Which biaxial strain in the (100) plane gives ScGe (Cmcm) a strain normal to the plane of 0.8 %, to within 0.1 %? Calculations with PBEsol in VASP are used to find out. Consider only -1, -0.5, +0.5 and +1 %, since runs at any other setting are not possible here.

We begin at -0.5 % and obtain 0.4 %. The value so far is too low. Since a crystal that is stretched in a plane usually gets thinner across it, the next setting is -1 %. It gives 0.8 %. The value is accepted. In total, two runs were made.